The mean nearest-neighbour distance of ZrNi (Cmcm) as a function of pressure, with a search for a target value

Using PET-OMat-S in UPET, I searched for the pressure that gives ZrNi (Cmcm) a mean nearest-neighbour distance of 2.63 Å, within 0.01 Å. I could only run the calculations at 0, 5, 10 and 15 GPa.

The first run, at 10 GPa, gives 2.60 Å. Because pressure usually brings the atoms closer together and the current value is too low, the next setting to try is 5 GPa. It gives 2.63 Å. This meets the target: at 5 GPa the value is 2.63 Å, after two runs.